At which strain along [100] under uniaxial stress does MnSn2 (I4/mcm) have a volume per atom of 19.918 Å³? A deviation of up to 0.010 Å³ is accepted. The search uses PBE calculations run in VASP. The set of accessible settings is limited to -1, -0.5, 0, +0.5 and +1 %.

A first run at +0.5 % gives 19.990 Å³. The current value is too high. It is known that stretching a crystal usually gives it more volume. The next setting is chosen on that basis. The run uses -0.5 %. It gives 19.844 Å³. The last two results define a straight line. It meets the target near +0.01 %. The next run is at 0 %, the nearest available setting, and gives 19.915 Å³. This matches the target of 19.918 Å³ closely enough. The search ends.